**Searching single layers for a chosen work function**

Which of 9 single layers has a work function of 5.338 eV, within 0.030 eV? We answer this by calculating the work function with PBEsol in GPAW, one candidate after the other.

The table below lists the mean nearest-neighbour distance of every candidate, as known from earlier calculations.

| candidate | mean nearest-neighbour distance (Å) |
|---|---|
| TaMo3Te8 | 2.713 |
| Zr3TiP2Te4 | 2.660 |
| Zr3Te4S2 | 2.685 |
| FeNiO4 | 1.864 |
| Nb2Te3Se | 2.667 |
| ReWS4 | 2.382 |
| ZrTiSnTe6 | 2.811 |
| NbWSe4 | 2.536 |
| Nb4Se5S3 | 2.502 |

The search is guided by a trend seen in earlier results for single layers. Those with a larger mean nearest-neighbour distance mostly have a smaller work function. For the first candidate, TaMo3Te8, the calculation gives 4.966 eV. That is too low, so the next candidate has a smaller mean nearest-neighbour distance: NbWSe4, with 2.536 Å. It gives 5.407 eV. The result is above the target. We move to a crystal with a larger mean nearest-neighbour distance, Zr3TiP2Te4 at 2.660 Å, and obtain 5.075 eV. For a target of 5.338 eV, the results so far and the search rule place the required mean nearest-neighbour distance between 2.536 Å and 2.660 Å. None of the candidates not yet tried has a mean nearest-neighbour distance in that window, so the search ends without a match after three runs. The best result was 5.407 eV, found for NbWSe4.